The aim was a band gap of 0.735 eV for MoS2 (P6_3/mmc), with a tolerance of 0.005 eV, reached by varying the biaxial strain in the (0001) plane. All runs were done in Elk 10.4.9 at the PBEsol level. The calculations used structures previously relaxed with PBE+D3(BJ). Runs were available for -1, 0, +1 and +2 %, and only for these.

The run at 0 % came first and yielded 0.718 eV. A second run was made at +1 %, because the value was too low and one run did not show the direction. This run gave 0.695 eV. A linear estimate from the last two runs put the target at about -0.7 %. The run was made at -1 %, the closest setting available, and gave 0.737 eV. The result lay within the tolerance of the target, so no further runs were made.